Which of these 14 crystals that contain copper has a minimum optical phonon frequency of 28.8 cm⁻¹, within 3.0 cm⁻¹? I calculated the minimum optical phonon frequency with PET-MAD-S 1.6 in UPET, one candidate at a time. Earlier calculations already give the bulk modulus for all candidates. Here they are:

| candidate | structure | bulk modulus (GPa) |
|---|---|---|
| CuAu2Sn | P2_1/m | 93 |
| AlCuAg2 | Pmm2 | 108 |
| LiCuAu | Imma | 78 |
| CuPb4Se4S4 | R3m | 41 |
| CuPd2Sn | P2_1/m | 123 |
| CuAg5Bi2 | Pmm2 | 76 |
| BaCaCu2Si2 | Pmm2 | 58 |
| In4Cu | Ccce | 40 |
| TiCu4Ru | F-43m | 171 |
| In2CuAg5 | Pmm2 | 82 |
| CuAuSn2 | R-3 | 82 |
| MgCu7Se2S6 | P3m1 | 83 |
| NbCuPtRu | P4mm | 209 |
| Al2CuRu | Cmmm | 158 |

For crystals that contain copper, earlier results point to a pattern: a higher bulk modulus usually comes with a higher minimum optical phonon frequency. That is what I went by here.

I started with CuAu2Sn, which gives 41.9 cm⁻¹.

Above the target, so I went to a lower bulk modulus. CuAg5Bi2 (76 GPa) gives 28.3 cm⁻¹.

This is the crystal I was looking for, so the search ends here.